To find the number of layers at which As (Cmce) has a minimum direct gap of 0.22 eV within 0.04 eV, runs at several settings are calculated with r2SCAN+D4 in VASP 6.6.1. Structural relaxation was done beforehand with r2SCAN+D3(BJ), a different method from that of the calculations themselves. Calculations are available only at 1, 2, 3 and 5 layers.

A first run at 3 layers yields 0.41 eV. The value is too high, and a single run does not tell which direction to take, so a second run follows at 2 layers, giving 0.61 eV. The last step went the wrong way, so the next run is at 5 layers, on the other side. It gives 0.24 eV. The result is within the tolerance, and with that the search is complete after three runs.